### Screening crystals of space group Cm by effective electron mass

Of 11 crystals of space group Cm, I want the one whose effective electron mass is 0.23 mₑ, within 0.02 mₑ. Calculations with PBE in GPAW 26.7.0 are done for one candidate at a time.

Earlier calculations already give the minimum direct gap for every candidate. These values are collected in the following table.

| candidate | minimum direct gap (eV) |
|---|---|
| In2SiGeO7 | 2.292 |
| Zn6TeS5 | 0.756 |
| Mg2Cd3Te4S | 1.123 |
| Al2GaIn2As5 | 0.384 |
| Al3GaIn2As6 | 0.514 |
| Mg2Cd3HgTe6 | 0.811 |
| Ge2SnTe2S | 0.599 |
| TaNbS5 | 0.816 |
| HfSi2GeO8 | 3.690 |
| Zn5Cd3Se3S5 | 1.083 |
| Mg6Te5S | 2.014 |

Among crystals of space group Cm, the minimum direct gap and the effective electron mass have mostly risen together in earlier results: where the minimum direct gap is larger, the effective electron mass is usually larger. The search uses this as a guide. The calculation for Zn5Cd3Se3S5, the first candidate, gives 0.12 mₑ. Too low, so I pick Mg6Te5S, whose minimum direct gap is larger at 2.014 eV. Its result is 0.22 mₑ. With this, the crystal that meets the target of 0.23 mₑ is found, and the search ends.